Which of 10 crystals of space group Cm has a band gap of 0.5 eV, within 0.1 eV? We calculate the band gap for one candidate at a time, with PBE in CP2K 2026.2. Before these calculations we relax all structures with r2SCAN.

Each candidate comes with a known mean atomic mass, listed below.

| candidate | mean atomic mass (u) |
|---|---|
| ZnCdTe2 | 108.2 |
| Al4In2SbAs3P2 | 62.2 |
| Ge4SnTe4Se | 99.9 |
| GaAlSb2 | 85.1 |
| GaAlP2 | 39.7 |
| GaB5Sb3As3 | 59.5 |
| TaAgW3 | 168.1 |
| GaAlAs2 | 61.6 |
| YAlO3 | 32.8 |
| MgZnSi2O6 | 24.2 |

We draw on earlier results for crystals of space group Cm. In these, a higher mean atomic mass mostly means a smaller band gap. That steers the choice. First we calculate GaAlAs2. We get 1.0 eV. Too high. GaAlSb2 has a higher mean atomic mass, 85.1 u. Its result is 0.6 eV. This crystal fits the target of 0.5 eV. We end the search here.